**Identifying a crystal with a chosen density of states near the Fermi level among crystals of space group P4/mmm that contain oxygen**

We search 9 crystals of space group P4/mmm that contain oxygen for one with a density of states near the Fermi level of 0.251 states/eV per atom to within 0.008 states/eV per atom, computing each candidate in turn with vdW-DF-C09 in SIESTA. These calculations start from structures relaxed with PBEsol. Known values of mean atomic mass for the candidates are as follows.

```
candidate  mean atomic mass (u)
BaNb2PbO6                  62.6
La2ScBiO6                  62.8
Ba2NbFeO6                  51.9
La2ScTiO6                  46.7
VRuBi2O6                   66.6
La2ScFeO6                  47.5
La2AlNiO6                  45.9
Ba2TiNbO6                  51.1
La2ScRuO6                  52.0
```

For crystals of space group P4/mmm that contain oxygen, a higher density of states near the Fermi level has mostly been found together with a higher mean atomic mass, and the selection relies on this.

First, Ba2TiNbO6 is calculated, yielding 0.198 states/eV per atom.

To raise the result, the search moves to a higher mean atomic mass with La2ScRuO6 (52.0 u), which gives 0.386 states/eV per atom.

Too high: the next candidate needs a lower mean atomic mass. Ba2NbFeO6, at 51.9 u, yields 0.256 states/eV per atom.

Ba2NbFeO6 gives 0.256 states/eV per atom, which meets the target of 0.251 states/eV per atom. In total, three runs were needed.